Which of 14 crystals that contain aluminium has a band gap of 1.23 eV, within 0.10 eV? The band gap is calculated for one candidate at a time with PBE+D3 in GPAW. The structures were relaxed with r2SCAN before these calculations.

Known beforehand is the mean atomic mass of every candidate:

```json
[
  {"candidate": "AlGa2In2As5 (Cm)", "mean atomic mass (u)": 77.07},
  {"candidate": "AlN (zinc blende)", "mean atomic mass (u)": 20.49},
  {"candidate": "AlIn3Au2Sb6 (C222)", "mean atomic mass (u)": 124.66},
  {"candidate": "LaLuAl2O6 (R32)", "mean atomic mass (u)": 46.38},
  {"candidate": "LaAl2BiO6 (R32)", "mean atomic mass (u)": 49.78},
  {"candidate": "Al2In2BP5 (Cm)", "mean atomic mass (u)": 44.93},
  {"candidate": "Al4SbP3 (Amm2)", "mean atomic mass (u)": 40.33},
  {"candidate": "AlIn3Tl2Sb6 (C222)", "mean atomic mass (u)": 125.90},
  {"candidate": "AlGaBi2 (Pmc2_1)", "mean atomic mass (u)": 128.67},
  {"candidate": "GaAlSb2 (Pmc2_1)", "mean atomic mass (u)": 85.06},
  {"candidate": "Al2GaSb2As (Imm2)", "mean atomic mass (u)": 73.69},
  {"candidate": "AlGa2In3Sb6 (C222)", "mean atomic mass (u)": 103.45},
  {"candidate": "AlIn3B2Sb6 (C222)", "mean atomic mass (u)": 93.64},
  {"candidate": "AlSb (zinc blende)", "mean atomic mass (u)": 74.37}
]
```

Among crystals that contain aluminium, those with a higher mean atomic mass mostly have a smaller band gap. Earlier results show this. The search uses it. AlGa2In3Sb6 goes first and gives 0.00 eV. This is below the target. A candidate with a lower mean atomic mass is needed, and AlSb (74.37 u) is chosen. It gives 1.28 eV. This is the crystal sought. The search took two runs.